Sought is the one among 10 crystals that contain nitrogen whose mean nearest-neighbour distance equals 2.274 Å within 0.020 Å. Each candidate is calculated in turn with PBE using VASP.

For each candidate, the table gives the known mean atomic mass.

```
candidate          mean atomic mass (u)
TaAlN2 (P-6)                       59.0
Hf4CN3 (Pmmm)                      96.0
Sc2Ga2InN5 (R-3m)                  41.4
TiAlCN (R3m)                       25.2
Sc3InN4 (P-6m2)                    38.2
B2AsN (Cm)                         27.6
Si3Ge3N8 (R3)                      29.6
W5Mo3N8 (C2/m)                     82.4
Al3P2N (I-4m2)                     26.2
HfTi3CN3 (Amm2)                    47.0
```

Guiding the choice is a trend seen in earlier results for crystals that contain nitrogen: a higher mean atomic mass mostly goes with a larger mean nearest-neighbour distance. For TaAlN2, the first candidate, the result is 2.034 Å. Since the result is too low, the next candidate has a higher mean atomic mass. W5Mo3N8, with 82.4 u, gives 2.183 Å. With the value below the target, Hf4CN3 is tried next for its higher mean atomic mass of 96.0 u. The result is 2.268 Å. Since the result falls within the tolerance of the target, this crystal is the answer and the search ends.